Selecting among crystals that contain scandium by elastic constant C44

Using PBEsol in the unnamed plane-wave code, we calculate the elastic constant C44 of 15 crystals that contain scandium one by one until a value of 59 GPa, within 3 GPa, is found.

Earlier calculations give the volume per atom for every candidate, as listed in the following table.

```json
[
  {"candidate": "Y2Sc2Si3 (P-6m2)", "volume per atom (Å³)": 24.6},
  {"candidate": "Sr2ScNbO6 (Fm-3m)", "volume per atom (Å³)": 13.1},
  {"candidate": "KMgScN2 (P-4m2)", "volume per atom (Å³)": 18.9},
  {"candidate": "ScTi2N (P6_3/mmc)", "volume per atom (Å³)": 14.6},
  {"candidate": "Ba2ScSbO6 (P4/mmm)", "volume per atom (Å³)": 13.8},
  {"candidate": "Sc2O3 (R-3c)", "volume per atom (Å³)": 11.5},
  {"candidate": "Sc2AlC2 (I4/mmm)", "volume per atom (Å³)": 13.4},
  {"candidate": "Mg3Sc (Cu3Au type)", "volume per atom (Å³)": 22.5},
  {"candidate": "LiScGe (P6_3mc)", "volume per atom (Å³)": 16.6},
  {"candidate": "ScPtSb (half-Heusler)", "volume per atom (Å³)": 21.0},
  {"candidate": "MgScCu2 (Heusler)", "volume per atom (Å³)": 15.7},
  {"candidate": "LaScAlGaO6 (R3)", "volume per atom (Å³)": 10.8},
  {"candidate": "ScCo (CsCl type)", "volume per atom (Å³)": 14.5},
  {"candidate": "ScGa5N6 (P3m1)", "volume per atom (Å³)": 11.8},
  {"candidate": "Sc2Al4FeGe2 (I4/mmm)", "volume per atom (Å³)": 16.7}
]
```

For crystals that contain scandium, earlier results indicate that the elastic constant C44 is mostly lower where the volume per atom is larger. This trend guides the search. We start with Ba2ScSbO6, which gives 88 GPa. To lower the result, we select KMgScN2, with a larger volume per atom of 18.9 Å³. Its value is 4 GPa. Drawing a straight line through the last two points gives a volume per atom of about 15.6 Å³ for the target. MgScCu2, with 15.7 Å³, is the nearest of those left and gives 57 GPa. This matches the target of 59 GPa, so the search ends with this crystal.